The question here is what pressure brings the lattice parameter a of GdN (rock salt) to 4.9176 Å, within 0.0070 Å. Runs with r2SCAN in VASP are used to find it. The settings covered by the runs are 0, 4, 8 and 12 GPa. No other settings can be checked with this data.

The first run, at 8 GPa, gives 4.8981 Å. At this point the value is too low. The search continues on the side given by the fact that pressure usually shortens the lattice parameters, which leads to 4 GPa and a result of 4.9340 Å. The search stops here without a setting that fits. The neighbouring settings 4 GPa and 8 GPa give results on both sides of 4.9176 Å, but both are outside the tolerance. The closer of the two is 4 GPa, with 4.9340 Å. A straight line between them suggests about 5.8 GPa as the point where the target would be met.